### Screening crystals that contain oxygen by minimum direct gap

The aim is to find, among 9 crystals that contain oxygen, one with a minimum direct gap of 2.599 eV ± 0.100 eV. Candidates are calculated one by one with PBEsol in GPAW.

For each candidate, the formation energy from earlier calculations is shown in the table.

```
candidate   structure  formation energy (eV/atom)
Si3SnO8          P2/m                     -2.3805
Sr2LaNbO6        I4/m                     -3.0533
Hf2SiSnO8       I-4m2                     -2.7756
LaTaO4           Cmmm                     -3.0244
BaZrPb2O7        Imma                     -1.9029
ZrHfSn2O8        P422                     -2.5856
HfIn2GeO7          Cm                     -2.0931
Ba3SrBi2O9      P-3m1                     -2.0356
TiSe2O6        P2_1/c                     -1.5602
```

The choice is guided by earlier results for crystals that contain oxygen. In these, the minimum direct gap is mostly smaller where the formation energy is higher. A first calculation on LaTaO4 gives 2.741 eV. This is too high. A crystal with a higher formation energy is next: Hf2SiSnO8, with -2.7756 eV/atom. It gives 3.518 eV. Hf2SiSnO8 did not follow the expected trend. Its result moved away from the target, so the formation energy does not explain everything. The search continues. To bring the value down, a crystal with a higher formation energy is chosen. This is Si3SnO8 (-2.3805 eV/atom), which gives 3.002 eV. A linear estimate from the last two results gives a formation energy of about -2.0719 eV/atom. The closest remaining candidate is HfIn2GeO7 (-2.0931 eV/atom), which gives 2.505 eV. This crystal matches the target. No further candidates are needed.